Here we search for the share of Mg replaced by Al that brings the density of Mg (hcp) to 2.52 g/cm³ within 0.05 g/cm³, using PBEsol in VASP 6.6.1. The available settings are 0, 25, 50, 75 and 100 %, and no others can be used for a run.

We start at 100 % and obtain 2.74 g/cm³.

With the first run at one end of the range giving too high a value, the search can only continue toward the other end. The next step is 75 %, which yields 2.49 g/cm³. With this, we are within the tolerance of the target, and no further runs are needed.